### Finding a wanted band gap among crystals that contain silicon

Among 9 crystals that contain silicon, I wanted to find one with a band gap of 3.85 eV, allowing 0.20 eV. Rather than calculating all of them, I computed the band gap with MS2 in GPAW for one candidate after another. The crystal structures used here had previously been relaxed with PBE.

The table below gives the mean atomic mass of every candidate, which was known before the search began.

| candidate | structure | mean atomic mass (u) |
|---|---|---|
| Si7Ge4Sn3 | Cm | 60.2 |
| SiPbC2 | I-42d | 64.8 |
| CoPtSiGe | P2_1 | 88.7 |
| ZrTaSi2 | Pmm2 | 82.1 |
| CaAu2Si2 | I4/mmm | 98.0 |
| K2CdSiSe4 | I-4 | 66.8 |
| MgSiO3 | R32 | 20.1 |
| La2AlPt4Si2Ge | P4mm | 121.4 |
| Si2GeC | Pmn2_1 | 35.2 |

Earlier results for crystals that contain silicon show that those with a higher mean atomic mass mostly have a smaller band gap. I use this to guide the choice of the next candidate.

The search starts with CaAu2Si2. Its band gap is 0.00 eV. The result is below the target. Moving to a lower mean atomic mass, I took MgSiO3, at 20.1 u, which gives 5.38 eV. From the last two results, a linear estimate gives a mean atomic mass of about 42.3 u for the target. The candidate left with the closest mean atomic mass is Si2GeC (35.2 u), and it gives 0.27 eV. In all, I made three runs in this search. On the evidence of those runs and of the rule by which candidates were chosen, the crystal I was seeking should have a mean atomic mass between 20.1 u and 35.2 u, but no candidate left untried lies in that interval. The closest value among my results was 5.38 eV, obtained for MgSiO3.